## Which of the crystals of four elements has the wanted mean nearest-neighbour distance

Among 9 crystals of four elements, one with a mean nearest-neighbour distance of 2.041 Å, within 0.030 Å, is sought. Calculations with SevenNet-0 in SevenNet are run one candidate at a time. The mean atomic mass is known for all candidates. It is listed below.

```
candidate           mean atomic mass (u)
PdIrRu2Si2 (P-6m2)                    93
Sc2Zn2CdO6 (R3m)                      39
Li4TeSeO8 (Amm2)                      26
Li4H3ClO3 (P2_1/m)                    10
Al2In3As4P (Imm2)                     73
Ba2ZrHfO6 (Fm-3m)                     64
NaLaZr2O6 (P4/mmm)                    44
Ta3Nb3As2P4 (Imm2)                    91
NbVSn2O8 (Immm)                       42
```

For crystals of four elements, earlier results link the mean atomic mass and the mean nearest-neighbour distance. A higher mean atomic mass mostly means a larger mean nearest-neighbour distance. The choice of candidates follows this rule.

1. We start with Al2In3As4P, which gives 2.517 Å.
2. Too high. A crystal with a lower mean atomic mass is next. Sc2Zn2CdO6 has 39 u and gives 2.046 Å.

This matches the target of 2.041 Å. The search stops with this crystal.